## A minimum direct gap to order: picking from crystals of space group P6_3mc

The goal is a crystal with a minimum direct gap of 1.0 eV, within 0.1 eV, from a pool of 8 crystals of space group P6_3mc. Calculations with TASK, run in GPAW, check the candidates one by one. Before these calculations, the crystal structures were relaxed with r2SCAN. The following table lists the known mean atomic mass of each candidate.

```
candidate  mean atomic mass (u)
LiBeSb                     45.9
Sc2BN3                     23.8
ZnS                        48.7
LiMgSb                     51.0
In2BN3                     47.1
Al2BN3                     17.8
LiZnSb                     64.7
LiCdSb                     80.4
```

The search is guided by earlier results for crystals of space group P6_3mc, in which a higher mean atomic mass usually came with a smaller minimum direct gap.

First up is LiMgSb, which gives 3.2 eV.

The value is above the target, so the next choice is LiCdSb, with a higher mean atomic mass of 80.4 u, and it gives 1.0 eV.

That is close enough to the target to end the search, after two runs, with this crystal.